Identification of a crystal of prescribed elastic constant C12 among crystals of space group P-6m2

Calculations with SevenNet-0+D3(BJ) in SevenNet were performed for one candidate at a time, in order to identify among 12 crystals of space group P-6m2 one whose elastic constant C12 is 125.23 GPa, within 4.00 GPa.

For each candidate, the formation energy is known from previous calculations and is shown in the table below.

| candidate | formation energy (eV/atom) |
|---|---|
| AlGaIn2O6 | −2.1067 |
| Y2GaInO6 | −2.7391 |
| GaInSe2 | −0.5249 |
| Y4P2O3 | −2.4589 |
| GaInTe2 | −0.2861 |
| Lu4P2O3 | −2.5031 |
| Ga2TeSe | −0.4262 |
| WMoTe2Se2 | −0.4265 |
| WMoSe2S2 | −0.8378 |
| GaInBi2O6 | −1.5120 |
| AlGaIn2S6 | −0.7456 |
| CrMoS4 | −0.8789 |

For crystals of space group P-6m2, earlier results indicate that the elastic constant C12 is mostly lower where the formation energy is higher. This was taken into account when the candidates were chosen.

1. The first candidate is WMoTe2Se2, whose elastic constant C12 was calculated as 78.41 GPa.
2. As the value fell short of the target, CrMoS4, whose formation energy is lower at −0.8789 eV/atom, was calculated next and gave 105.57 GPa.
3. Too low a result led to the choice of a crystal with a lower formation energy, namely GaInBi2O6 (−1.5120 eV/atom), which yielded 126.61 GPa.

Since the result corresponds to the target of 125.23 GPa, this crystal was taken as the one sought.